The task: find one of 13 crystals that contain niobium whose transverse speed of sound is 2.711 km/s, within 0.070 km/s. We calculate candidates one by one with SevenNet-l3i5 in SevenNet.

Each candidate comes with a known mean atomic mass, listed below.

| candidate | structure | mean atomic mass (u) |
|---|---|---|
| Nb4CN3 | Pm-3m | 53 |
| TaNbCN | C2 | 75 |
| NbVW2 | P2/m | 128 |
| LaYTaNbO8 | P2 | 52 |
| TiTaNbC3 | I4mm | 60 |
| NbSF2 | P4/mmm | 41 |
| Hf7NbN8 | C2/m | 91 |
| NbIr2MoSi2 | Pmc2_1 | 105 |
| Nb3AlPtMo3 | R3 | 99 |
| NbMo3CN3 | P3m1 | 54 |
| TiTaNb2O8 | Pm | 45 |
| ZrHf2NbO8 | C2/m | 56 |
| NbAlO4 | P2_1 | 31 |

Earlier data on crystals that contain niobium show a trend. Those with a higher mean atomic mass mostly have a lower transverse speed of sound. We let this trend guide the search.

1. We start with TiTaNb2O8. The result is 3.386 km/s.
2. We need a lower value, so we move to a higher mean atomic mass. TiTaNbC3 has 60 u and gives 4.379 km/s.
3. TiTaNbC3 breaks the rule of thumb. Its result moves away from the target. The mean atomic mass alone does not decide. We continue. We need a lower value, so we move to a higher mean atomic mass. NbVW2 has 128 u and gives 1.926 km/s.
4. The linear estimate gives a mean atomic mass of about 106 u. Of the crystals left, NbIr2MoSi2 lies nearest, at 105 u. We get 2.331 km/s.
5. The value falls short. We choose Hf7NbN8, whose mean atomic mass of 91 u is lower. The calculation yields 2.895 km/s.
6. We draw a straight line through the last two points. It predicts the target near a mean atomic mass of 96 u. The closest remaining candidate is Nb3AlPtMo3 (99 u). Its result is 2.676 km/s.

This crystal fits the target of 2.711 km/s. We end the search here.